Using MACE-MPA-0 in MACE 0.3.16, we look for the biaxial strain in the (001) plane at which VCr4CuS8 (F-43m) has a volume per atom of 18.31 Å³, give or take 0.05 Å³. The workflow supports runs at -3, -1.5, 0, +1.5 and +3 % and at no other settings.

We start at 0 %, which gives 17.83 Å³. The value so far is too low. Since stretching a crystal usually gives it more volume, the next setting to try is +1.5 %, which gave 18.06 Å³. Following a straight line through the last two runs, the target falls at about +3.1 %. So the next run is at +3 %, the nearest available setting, giving 18.29 Å³. This is close enough to the target of 18.31 Å³, and the search ends after three runs.